Calculations with PBEsol in SIESTA were used to determine the share of Te replaced by S at which SnPb4Te5 (C2/m) attains a lattice parameter c of 10.66 Å, within 0.05 Å. Only the settings 0, 20, 60, 80 and 100 % are accessible in the present set of runs.

The first run, at 20 %, gives 10.96 Å. Being too high, the result alone does not indicate the way to go, so we tried 60 % next and obtained 10.66 Å. The result agrees with the target of 10.66 Å within the tolerance, so the search stopped here.